**Finding the biaxial strain in the (0001) plane that gives SiGe3 (R-3m) a chosen volume per atom**

Here the volume per atom of SiGe3 (R-3m) should come out at 22.17 Å³, within 0.03 Å³. The unknown is the biaxial strain in the (0001) plane. We search for it with PET-MAD-S 1.6 runs in UPET. Runs are only possible at 0, +0.5, +1 and +1.5 %.

The first run is at +1.5 %. It gives 22.65 Å³. The result so far is too high. Physics gives a guide here: stretching a crystal usually gives it more volume. Following it, we choose +0.5 % and obtain 22.32 Å³. Fit a straight line to the last two points. It meets the target at about +0.05 %. So the next run is at 0 %, the nearest setting, and gives 22.15 Å³. This meets the target of 22.17 Å³. We stop here.

The following table gathers the runs just described. The order is that in which they were made.

| strain (%) | volume per atom (Å³) |
|---|---|
| 1.5 | 22.65 |
| 0.5 | 22.32 |
| 0 | 22.15 |